Finding the right strain along [111] under uniaxial stress for the volume per atom of MgO (rock salt)

This search looks for the strain along [111] under uniaxial stress that gives MgO (rock salt) a volume per atom of 9.574 Å³, within 0.010 Å³. Each run is a calculation with PBEsol in Quantum ESPRESSO. The calculations could be run only at 0, +1, +2 and +3 %.

A first run at 0 % returns 9.370 Å³. The result is too low. Basic physics says that stretching a crystal usually gives it more volume. This makes +2 % the sensible next setting. It returns 9.506 Å³. Drawing a straight line through the last two results points to about +3.0 %. The closest setting we can use is +3 %. It gives 9.578 Å³. That counts as a match for 9.574 Å³. The search stops after three runs.